This section determines, by PBE+D3(BJ) calculations in the unnamed code, the biaxial strain in the (001) plane that brings the density of WMoSe4 (Pmma) to 8.405 g/cm³ within 0.010 g/cm³. Calculations are available only at the following settings: -0.5, 0, +0.5 and +1 %.

At +0.5 % the calculation yields 8.253 g/cm³. It is known that stretching a crystal usually lowers its density. With the present value too low, the next run uses 0 % and gives 8.325 g/cm³. From the last two runs a linear estimate gives about -0.56 %, so the next run is at -0.5 %, the nearest setting to it. It returns 8.398 g/cm³. The result lies within the tolerance, so the search ends here.